Calculations with PBE in the unnamed code were run to find the biaxial strain in the (100) plane that brings the mean nearest-neighbour distance of Mn2HgSn (Pmmm) to 2.92 Å, within 0.01 Å. Runs are restricted to 0, +1.5, +3 and +4.5 %, and no intermediate settings can be computed.

Starting at 0 %, the calculation yields 2.88 Å. So far the value is too low. Since stretching a crystal usually moves its atoms apart, the next setting lies on the side that corrects this, and +3 % gives 2.92 Å. With this, the search is complete after two runs.